We wanted to find the strain along [001] under uniaxial stress at which Ta2O5 (Cm) had a transverse strain of 0.43 %, give or take 0.04 %. For that we ran SevenNet-0 in SevenNet. Only the settings -1.6, -0.8, +0.8 and +1.6 % are admissible for the calculations.

The first run, at -0.8 %, gave 0.22 %. At this point the value was too low. We knew that a crystal that is stretched in one direction usually shrinks across it, so we moved to -1.6 %, which gave 0.44 %. So we had hit the target within the tolerance and stopped. Interpolated between the runs, the exact value of 0.43 % sat at about -1.564 %.